A search was made for the strain along [100] under uniaxial stress at which the transverse strain of Y2ScAlGaN5 (Cm) equals 0.157 % to within 0.040 %, using PET-OMAD-S as implemented in UPET. Only the settings -1.5, -0.75, +0.75 and +1.5 % can be examined, as the runs are restricted to these values.

At +1.5 %, the initial run yields -0.314 %. Because a crystal that is stretched in one direction usually shrinks across it, a result that is too low points to the side of the range where +0.75 % lies, and the run at that setting gave -0.164 %. The straight line connecting the two latest results crosses the target at about -0.86 %, and the nearest available choice, -0.75 %, gives 0.165 %. That result falls within the tolerance, which brought the search to an end.